## Matching a required volume per atom of Cd6HgTe7 (R3m) through the strain along [0001] under uniaxial stress

The question was at which strain along [0001] under uniaxial stress Cd6HgTe7 (R3m) would have a volume per atom of 37.0 Å³, to within 0.1 Å³. Calculations with PBE in Quantum ESPRESSO were used to answer it. We were able to run the calculations at -3, -1.5, 0, +1.5 and +3 % and at no other settings.

The search began at 0 %, with a result of 36.5 Å³.

At this point the value was too low. From physics, stretching a crystal usually gives it more volume. Following this, +3 % was run next and gave 37.0 Å³. This met the target of 37.0 Å³ within the tolerance, so the search was complete.